Which of 12 crystals of space group P-3m1 that contain oxygen has a density of 6.88 g/cm³, within 0.10 g/cm³? Candidates were calculated one at a time using r2SCAN+rVV10 in the unnamed code.

For all candidates, the mean atomic mass was available beforehand, as listed below.

| candidate | mean atomic mass (u) |
|---|---|
| Lu2Ge2O5 | 64 |
| In2CdSiO4 | 54 |
| NiPtO4 | 53 |
| CdH2O2 | 29 |
| Al2Ge2O5 | 31 |
| In2CdGeO4 | 60 |
| Y2O3 | 45 |
| Ga2Ge2O5 | 41 |
| In2CdSnO4 | 66 |
| Ba2Ti3PbO9 | 51 |
| Ge2Sb2O5 | 52 |
| Sr3Nb2ZnO9 | 44 |

The choice was guided by earlier results for crystals of space group P-3m1 that contain oxygen, among which a higher mean atomic mass mostly went with a higher density.

CdH2O2 was calculated first. Its density came out at 5.01 g/cm³.

The value was below the target. Ba2Ti3PbO9 followed, with a higher mean atomic mass of 51 u, and yielded 6.84 g/cm³.

This crystal matched the requirement, and the search ended after two runs.